At which biaxial strain in the (0001) plane does InAs (wurtzite) have a volume per atom of 28.8 Å³, within 0.1 Å³? We answer this question with revPBE calculations in GPAW 26.7.0. Only the settings -4.5, -3, -1.5 and 0 % are open to us for calculations.

The search starts at 0 %, where the result is 30.1 Å³. So far the result is too high. We know that stretching a crystal usually gives it more volume. This points to -3 %, which yields 28.8 Å³. The search stops here, with two runs in total, because this value matches 28.8 Å³ closely enough.